Among 9 crystals of space group P4/mmm, a crystal with a Fermi velocity of 5.4 ×10⁵ m/s, within 0.2 ×10⁵ m/s, is sought. Calculations with revPBE in Elk 10.4.9 are carried out for one candidate after another. The structures used here were obtained beforehand by relaxation with PBEsol. The mean atomic mass of each candidate is already known and is listed below.

```
candidate  mean atomic mass (u)
TaAl                      104.0
FeNi                       57.3
Nb2CN                      53.0
TiNbAsC                    56.9
Nb2CuRu                    87.6
TiNbCN                     41.7
Ta2CN                      97.0
NiPt                      126.9
HgRu2Si                   107.7
```

Among crystals of space group P4/mmm, a higher mean atomic mass has mostly been found together with a lower Fermi velocity in earlier results, and the selection was guided accordingly.

The search begins with TiNbCN, which gives 7.2 ×10⁵ m/s. The last value lies above the target. Moving to a higher mean atomic mass, TiNbAsC (56.9 u) is calculated, and 5.5 ×10⁵ m/s is obtained. A value of 5.5 ×10⁵ m/s is obtained for TiNbAsC, which meets the target after two runs.